I want the Fermi velocity of NbCoAgRh (Pmmm) to come to 3.785 ×10⁵ m/s, within 0.010 ×10⁵ m/s, and I search for the biaxial strain in the (001) plane that achieves this with PBEsol calculations in CP2K. Runs are available at 0, +1, +2 and +3 % and at no other setting.

The first calculation is at +3 %. It gives 3.583 ×10⁵ m/s.

Because the first setting was already the last one available in its direction, a value that is too low leaves me with one side to search. I pick +1 % and obtain 3.744 ×10⁵ m/s.

I moved in the right direction but fell short, so the next run is at 0 %, further on. It gives 3.816 ×10⁵ m/s.

Neither 0 % nor +1 % gives a result within the tolerance, although they are neighbours and 3.785 ×10⁵ m/s lies between their results. There is no setting in between to try. The closest is 0 %, at 3.816 ×10⁵ m/s, and a straight line between the two results suggests about +0.4 %.

All runs from this section appear in the table below, in the same order as I made them.

```
strain (%)  mean Fermi velocity (×10⁵ m/s)
3                                    3.583
1                                    3.744
0                                    3.816
```